### A crystal with a specified volume per atom from among crystals that contain magnesium

To find a crystal among 15 crystals that contain magnesium with a volume per atom of 12.9 Å³ (within 0.4 Å³), candidates were calculated one after another at the PBE+U level using VASP 6.6.1. The mean atomic mass of each candidate, which was already known, is listed in the following table.

```
candidate              mean atomic mass (u)
Mg4Mn6O13 (I-43m)                      27.6
Mg2V2CuO8 (P2_1/c)                     26.3
Mg3FeSi2O8 (Pmc2_1)                    22.4
LiMgNiF6 (P-31c)                       22.7
MgMnRu3O8 (P6_3mc)                     39.3
Cs4MgFe3F12 (R-3m)                     47.6
MgCrNiO4 (Pmmn)                        28.4
GdMgGe2 (I4_1/amd)                     81.7
Na3MgCo2F9 (P4/mmm)                    25.5
MgFe5O8 (Imm2)                         30.8
Gd2MgIrO6 (P2_1/c)                     62.7
Eu4MgSi2N6 (Fddd)                      59.4
MgMn4O9 (P4/n)                         27.7
Cs3MgCo2F9 (P6_3/mmc)                  47.5
Eu2MgSi2B (Fddd)                       65.9
```

Among crystals that contain magnesium, a higher mean atomic mass has mostly gone with a larger volume per atom in earlier results, and the choice of candidates is guided by this.

1. Calculated first, Cs4MgFe3F12 has a volume per atom of 17.1 Å³.
2. Being too high, this led us to a candidate with a lower mean atomic mass, namely Mg4Mn6O13 (27.6 u), for which the calculation gives 14.4 Å³.
3. With the result above the target, we turned to Mg3FeSi2O8, whose mean atomic mass of 22.4 u is lower, and found 10.9 Å³.
4. A linear estimate from the last two results places the target near a mean atomic mass of 25.4 u. The closest remaining candidate is Na3MgCo2F9, with 25.5 u. It gives 12.9 Å³.

This crystal is therefore the one that was looked for, and the search ends after four runs.